This section looks for the pressure at which the density of S (C2/m) is 2.630 g/cm³, within 0.030 g/cm³. All runs use r2SCAN+D3(BJ) in VASP 6.6.1. The accessible settings are limited to 0, 2, 4 and 8 GPa, and no intermediate values can be run.

The search starts at 0 GPa, which gives 2.252 g/cm³.

Because pressure raises the density, a value that is too low indicates which side to search next. The choice is 2 GPa, giving 2.490 g/cm³.

A straight line through the last two runs reaches the target at about 3.2 GPa. The nearest available setting is 4 GPa, which gives 2.647 g/cm³.

With 2.647 g/cm³, the run at 4 GPa meets the target. In total, three runs were made.